The question here is at which biaxial strain in the (0001) plane the density of V4InC3 (P6_3/mmc) reaches 6.478 g/cm³, within 0.020 g/cm³. I answered it with PET-OMAD-S calculations in UPET. I should say that runs are possible at 0, +1.5, +3 and +4.5 % and at nothing in between.

I started at +3 %, which gave 6.581 g/cm³. The value so far is too high. Since stretching a crystal usually lowers its density, the next setting belongs on the side that corrects this, so I tried +4.5 %, which gives 6.472 g/cm³. This result is close enough to 6.478 g/cm³, so no further runs are needed. The search took two runs in total.